**Which pressure gives WS3 (P6/mmm) the wanted volume per atom**

Calculations with SevenNet-0 in SevenNet 0.13.0 serve to determine the pressure at which WS3 (P6/mmm) reaches a volume per atom of 26.096 Å³, within 0.080 Å³. Calculations can be carried out only at the following settings: 0, 1, 2, 3 and 4 GPa.

The first run, at 0 GPa, gives 27.228 Å³.

So far the result is too high, and pressure lowers the volume per atom. This points to 1 GPa as the next setting, which yields 26.866 Å³.

From a linear estimate through the last two runs, the target lies near 3.1 GPa. The run at 3 GPa, the closest available, gives 26.079 Å³.

This meets the target of 26.096 Å³ within the tolerance, and no further runs are needed after three runs.